A wanted band gap for TlBr (rock salt), reached by changing the strain along [001] under uniaxial stress

This search looks for the strain along [001] under uniaxial stress that gives TlBr (rock salt) a band gap of 1.836 eV, within 0.005 eV. All runs use PBEsol in VASP 6.6.1. The choice is limited to -1.2, 0, +1.2 and +2.4 %. Runs at other settings are not possible.

At -1.2 %, the first calculation gives 1.800 eV. Run one was at an extreme setting. The value was below the target. Only one direction is left to search. +1.2 % was tried next. Result: 1.872 eV. By a straight line through the last two results, the target lies near 0.0 %. 0 % is the closest setting available. It yields 1.839 eV. This is close enough. The search is complete after three runs.